The question is at which biaxial strain in the (001) plane the density of Ni2Pd2Si3Ge (Pm) reaches 7.33 g/cm³, within 0.01 g/cm³. Calculations with PBEsol in VASP answer it. The set of accessible settings is limited to 0, +1, +2 and +3 %.

The search starts at +3 %. The result is 7.26 g/cm³. Status: the value is too low. Known relation: stretching a crystal usually lowers its density. Next setting: +2 %. Result: 7.33 g/cm³. The target of 7.33 g/cm³ is met within the tolerance. The search stops here.